The task was to find, among 10 crystals that contain gallium, one whose maximum zone-centre phonon frequency without LO shift was 917.2 cm⁻¹ within 20.0 cm⁻¹. Candidates were calculated one at a time with MACE-MPA-0 in MACE 0.3.16.

Values of mean nearest-neighbour distance for all candidates were already available from earlier calculations:

| candidate | mean nearest-neighbour distance (Å) |
|---|---|
| ScTaGa2 (Pmmm) | 2.84 |
| AlGa5AsP5 (Cm) | 2.33 |
| LaGaInNi (Cmmm) | 2.68 |
| AlGa7Sb3As5 (Cm) | 2.52 |
| CaGa2CdPd (P4/nmm) | 2.73 |
| NbGaP (P-62m) | 2.59 |
| MgGa2As2 (R-3m) | 2.57 |
| Be4GaRe (F-43m) | 2.27 |
| GaCoNiCu (F-43m) | 2.48 |
| YGa3B3 (R3m) | 1.95 |

We relied on a trend seen earlier for crystals that contain gallium, where those with a larger mean nearest-neighbour distance mostly had a lower maximum zone-centre phonon frequency without LO shift.

The maximum zone-centre phonon frequency without LO shift of ScTaGa2, the first candidate, was 216.8 cm⁻¹. To bring the value up, we picked YGa3B3, with a smaller mean nearest-neighbour distance of 1.95 Å, and obtained 927.4 cm⁻¹. It met the target of 917.2 cm⁻¹, so no further crystals were examined.